Locating a required band gap among crystals of four elements

Task: search 12 crystals of four elements for a band gap of 3.8 eV within 0.2 eV, running LDA in CP2K for one candidate at a time. A separate method, r2SCAN, was used to relax the structures first.

The mean atomic mass of each candidate is already known:

| candidate | mean atomic mass (u) |
|---|---|
| LaScBr4Cl2 (Pm) | 72 |
| ScGeBiTe4 (I-4m2) | 120 |
| LaYAl2O6 (R32) | 38 |
| ScGaIn2N4 (Pm) | 50 |
| YSc2InN4 (Cmmm) | 44 |
| Si2GeSn3N8 (Pm) | 43 |
| K3NaSe2O8 (P-3m1) | 30 |
| Al4Ga3InN8 (Cm) | 34 |
| GaIn3Te2Se2 (C2) | 103 |
| ZrTiPb2O6 (R3m) | 65 |
| GaBSbAs (Pmm2) | 69 |
| Y2Sc3Al3N8 (Cm) | 32 |

For crystals of four elements, earlier results show that those with a higher mean atomic mass mostly have a smaller band gap, so the choice follows mean atomic mass.

1. The search begins with Y2Sc3Al3N8, giving 0.8 eV.
2. To bring the value up, we choose a lower mean atomic mass. K3NaSe2O8 has 30 u and gives 3.8 eV.

Its value matches 3.8 eV within the tolerance, so this is the crystal looked for.